## Strain along [100] under uniaxial stress and the volume per atom of MgAg2HgAs2S6 (P1)

We search for the strain along [100] under uniaxial stress that brings the volume per atom of MgAg2HgAs2S6 (P1) to 22.170 Å³ within 0.010 Å³, using r2SCAN in VASP. We can run calculations only at -1.5, -0.75, 0, +0.75 and +1.5 %.

The first run, at 0 %, gives 22.234 Å³.
The current result is too high, and stretching a crystal usually gives it more volume. The search therefore tries -1.5 % next and obtains 22.121 Å³.
From the last two runs, a linear estimate gives about -0.85 %. The closest setting is -0.75 %, and it gives 22.177 Å³.
This is close enough to 22.170 Å³ to meet the tolerance, so no further runs follow.